Matching a wanted bulk modulus within crystals that contain niobium

We have 9 crystals that contain niobium and want one whose bulk modulus is 149.23 GPa, give or take 4.00 GPa. The bulk modulus is calculated with PET-OMat-S in UPET, one candidate at a time.

The table below collects the formation energy of each candidate, taken from earlier calculations.

| candidate | structure | formation energy (eV/atom) |
|---|---|---|
| Nb6P5C | P2/m | −0.605 |
| Nb3Co6CuW3 | Cm | −0.062 |
| TiTaNbCo9 | Amm2 | −0.220 |
| ZrNbCu2 | Amm2 | 0.026 |
| TaNbP2 | C2 | −0.954 |
| Nb3Sb | Pm-3n | −0.256 |
| Ti2NbN3 | I4/mmm | −1.480 |
| TiNb3Al2Cu6 | P-3m1 | −0.034 |
| TiNbAl12W2 | I4/mmm | −0.280 |

For crystals that contain niobium, past results suggest that a lower bulk modulus usually comes with a higher formation energy. We pick candidates with that in mind.

The first candidate is Nb3Co6CuW3, and it gives 219.21 GPa.

To bring the value down to the target, we chose a crystal with a higher formation energy, namely ZrNbCu2 at 0.026 eV/atom. The result is 126.15 GPa.

To bring the value up to the target, we chose a crystal with a lower formation energy, namely TiNb3Al2Cu6 at −0.034 eV/atom. The result is 148.20 GPa.

With that, we have found the crystal we wanted, and no further candidates need checking.